## Determination of the biaxial strain in the (010) plane that gives W3MoS8 (Imm2) a specified mean nearest-neighbour distance

The search concerns W3MoS8 (Imm2) and asks which biaxial strain in the (010) plane brings its mean nearest-neighbour distance to 2.399 Å, within 0.001 Å. The answer is obtained from PBE+D3(BJ) calculations in the unnamed code. Calculations are available only at -3, -2, -1 and 0 %.

A first calculation at -3 % yields 2.387 Å.
Stretching a crystal usually moves its atoms apart, as is known. As the value so far is too low, the search continues with -2 %, which produces 2.393 Å.
A linear estimate from the last two runs places the target at about -1.0 %. The run is made at -1 %, the nearest available setting, and gives 2.399 Å.
This is within the tolerance of the target, and the search ends here.

A complete list of the runs, in the order in which they were made, is given in the table below.

<table>
<tr><th>strain (%)</th><th>mean nearest-neighbour distance (Å)</th></tr>
<tr><td>-3</td><td>2.387</td></tr>
<tr><td>-2</td><td>2.393</td></tr>
<tr><td>-1</td><td>2.399</td></tr>
</table>